Target: a density of states near the Fermi level of 0.697 states/eV per atom, within 0.010 states/eV per atom, for Mo (bcc). Setting varied: thickness of a film with (110) faces. Method: r2SCAN in VASP 6.6.1. All calculations use structures previously relaxed with PBE. Only the settings 4.5, 8.9, 13.4 and 17.9 Å can be computed.

The first run, at 8.9 Å, gives 0.878 states/eV per atom. This is too high, and a single run does not show which way to go. A second run at 13.4 Å gives 0.733 states/eV per atom. The step helped but did not reach the target. A run further on, at 17.9 Å, yields 0.702 states/eV per atom. This is within the tolerance, so the search ends.